Finding the biaxial strain in the (10-10) plane that gives MgZnO2 (P3m1) the wanted band gap

We seek the biaxial strain in the (10-10) plane at which MgZnO2 (P3m1) attains a band gap of 3.299 eV to within 0.009 eV, determining it through HSE06@PBE calculations in GPAW 26.7.0. The geometries entering these calculations stem from an earlier relaxation with PBE. In practice this question can only be addressed at -2, -1, 0, +1 and +2 %, since these are the only settings at which runs are possible.

The search begins at 0 %, where the result is 3.463 eV. The result exceeds the target, but one run alone does not reveal which way to move, so a further calculation at +1 % follows and gives 3.382 eV. On a linear estimate the target lies at about +2.0 %, and at +2 %, the nearest setting available, one obtains 3.301 eV. As this result falls within the tolerance around the target of 3.299 eV, the search stopped at this point.

All of the runs mentioned in this section appear in the table below, listed in the order they were performed.

\begin{tabular}{lr}
\hline
strain (\%) & band gap (eV) \\
\hline
0 & 3.463 \\
1 & 3.382 \\
2 & 3.301 \\
\hline
\end{tabular}